Which of 11 films that contain potassium has an ionisation energy of 3.86 eV, to within 0.10 eV? Candidates are calculated one after another with r2SCAN in VASP. The following table lists the band gap of the candidates, taken from previous calculations.

```
candidate          crystal structure    film  band gap (eV)
KH2N(100)                   P4_2/ncm   9.9 Å          2.548
KIO3(11-20)                      R3m  12.3 Å          3.476
KAg2AsO4(100)                  I-42m   8.8 Å          1.084
KAsF6(11-20)                     R-3  11.1 Å          6.341
Cs3K2AgSb2(11-20)               R-3m   9.3 Å          0.490
KCdSb(100)                    P4/nmm  14.4 Å          0.662
KCl(110)                   CsCl type  15.9 Å          5.130
CsKF2(110)                    P4/mmm  11.4 Å          5.225
KSbO3(10-11)                     R-3  13.6 Å          3.165
K2O(110)                antifluorite   9.0 Å          1.394
K2S(111)                antifluorite   8.6 Å          2.514
```

Earlier results for films that contain potassium show that those with a larger band gap mostly have a higher ionisation energy. This trend guides the choice of the next candidate.

The first candidate is Cs3K2AgSb2(11-20), whose ionisation energy comes out as 2.56 eV. Too low. The search turns to K2O(110), whose band gap of 1.394 eV is larger, and finds 2.47 eV. The result for K2O(110) runs against the expected trend, moving away from the target. The band gap therefore offers only partial guidance, and the search continues. With the value too low, KH2N(100) is chosen next for its larger band gap of 2.548 eV. The calculation returns 3.84 eV. The target is reached for KH2N(100), at 3.84 eV, after three runs in total.